To find the biaxial strain in the (11-20) plane that gives GeSn (P-6m2) a mean nearest-neighbour distance of 2.552 Å (within 0.001 Å), I ran a series of GFN1-xTB calculations in tblite 0.8.0. The set of settings is fixed at 0, +1, +2 and +3 %, and runs outside that set are not possible.

The first calculation is at +2 % and yields 2.544 Å. The value so far is too low. Since stretching a crystal usually moves its atoms apart, the next setting to try is +3 %, which gives 2.553 Å. That counts as a match for the target, and the search is finished after two runs. For reference, interpolation between the runs puts exactly 2.552 Å at about +2.89 %.